# Screening films with (100) faces that contain tellurium for a given electron affinity

We now ask which of 9 films with (100) faces that contain tellurium has an electron affinity of 3.3 eV, within 0.1 eV. The electron affinity is calculated with PBE in VASP, one candidate at a time. From earlier calculations, the band gap of each candidate is already known. The values are listed below.

| candidate | crystal structure | film | band gap (eV) |
|---|---|---|---|
| MgHg2Te2Se(100) | I-4m2 | 6.9 Å | 0.815 |
| Cd3Te2S(100) | I-4m2 | 4.5 Å | 1.609 |
| Zn5TeSeS3(100) | Imm2 | 4.0 Å | 1.809 |
| Pb6Te2SeS3(100) | C2/m | 13.2 Å | 0.953 |
| MgCd3HgTe5(100) | Imm2 | 9.4 Å | 1.200 |
| Cd5Te2Se3(100) | Imm2 | 6.8 Å | 1.455 |
| Tl2CdSnTe4(100) | I-42m | 4.3 Å | 0.650 |
| Zn4CdTe5(100) | I-4m2 | 4.4 Å | 2.092 |
| Zn5TeS4(100) | I-4m2 | 6.0 Å | 1.340 |

To choose among the candidates, we use a trend seen in earlier results for films with (100) faces that contain tellurium: those with a larger band gap mostly show a smaller electron affinity.

1. For Zn5TeS4(100), the first crystal we calculate, the electron affinity is 3.7 eV.
2. That lies above the target, so we look for a larger band gap. The choice is Zn5TeSeS3(100), whose band gap is 1.809 eV, and the result is 3.3 eV.

This is close enough to the target, so we have found the crystal in question.